**Locating a crystal with a given density among crystals of two elements**

A density of 3.07 g/cm³ is wanted, within 0.40 g/cm³. The candidates are 11 crystals of two elements. Each is calculated in turn, with LDA in the unnamed code.

The table below gives the known mean atomic mass of every candidate.

| candidate | structure | mean atomic mass (u) |
|---|---|---|
| Sb2S3 | Pnma | 67.94 |
| AlNi3 | Cu3Au type | 50.77 |
| NaB | rock salt | 16.90 |
| MgO | rock salt | 20.15 |
| ZrPt3 | Cu3Au type | 169.12 |
| KRh | P4/mmm | 71.00 |
| ScPd | CsCl type | 75.69 |
| ZrCl4 | P2/c | 46.60 |
| Ta4N5 | I4/m | 88.20 |
| FeCo | CsCl type | 57.39 |
| NiO2 | P-3m1 | 30.23 |

Earlier results are available for crystals of two elements. They show that those with a higher mean atomic mass mostly have a higher density, and the candidates are chosen accordingly. The first choice is KRh, with a result of 6.27 g/cm³. This is too high. So a crystal with a lower mean atomic mass is taken next: ZrCl4, with 46.60 u. It gives 3.07 g/cm³. The target of 3.07 g/cm³ is met by this crystal. The search stops here.